Our search covers 9 crystals that contain iridium. The target is a Fermi velocity of 3.744 ×10⁵ m/s with a tolerance of 0.100 ×10⁵ m/s. Each step is one calculation with PBEsol in FLEUR. Before these calculations, each structure had been relaxed with PBE. We start from what is known. The following table lists the mean atomic mass of each candidate.

| candidate | mean atomic mass (u) |
|---|---|
| Fe2PdIr (P4/mmm) | 102.6 |
| CoIr (C2/m) | 125.6 |
| IrRu (R-3m) | 146.6 |
| IrW (Pmma) | 188.0 |
| CoIr (R-3m) | 125.6 |
| IrMoSi (half-Heusler) | 105.4 |
| Co3Ir (P-6m2) | 92.3 |
| AlIr (CsCl type) | 109.6 |
| NbIr3 (Cu3Au type) | 167.4 |

We can make use of earlier results for crystals that contain iridium. In those, the mean atomic mass and the Fermi velocity mostly rise together, so a higher mean atomic mass points to a higher Fermi velocity.

First in line is IrRu. The calculated Fermi velocity is 6.831 ×10⁵ m/s. Too high. To bring the value down, we move to a lower mean atomic mass. The next candidate is Co3Ir with 92.3 u, and it gives 2.738 ×10⁵ m/s. Following the straight line through the last two results leads to a mean atomic mass near 105.6 u. The best match left is IrMoSi, at 105.4 u. Its value is 3.765 ×10⁵ m/s. That is close enough to 3.744 ×10⁵ m/s, and the search ends with this crystal.